The minimum direct gap of SnO2 (rutile) is to be brought to 0.460 eV, within 0.009 eV, by choice of the biaxial strain in the (100) plane. Runs at several settings are calculated with PBEsol in SIESTA. The runs are restricted to -0.75, 0, +0.75 and +1.5 %.

The first run is made at 0 %, and 0.307 eV is obtained. The value is too low. Since the direction is not yet known, -0.75 % is tried next, and 0.461 eV is obtained. The result lies close enough to the target, and no further runs are needed. In total, two runs were made.